Task: find the biaxial strain in the (001) plane at which the volume per atom of Au2PbSbP (Amm2) reaches 27.64 Å³, within 0.07 Å³. We answer this with PBE calculations in VASP 6.6.1. You can run the calculation at 0, +1.5, +3 and +4.5 %, but at no other setting.

At 0 %, the first run gives 26.63 Å³.

So far the result is too low. We use a known fact here: stretching a crystal usually gives it more volume. This points to +3 %, which gives 27.66 Å³.

We are close enough to 27.64 Å³ now, so we stop. In total we made two runs.

By interpolation between the runs, the value 27.64 Å³ lies at about +2.94 %.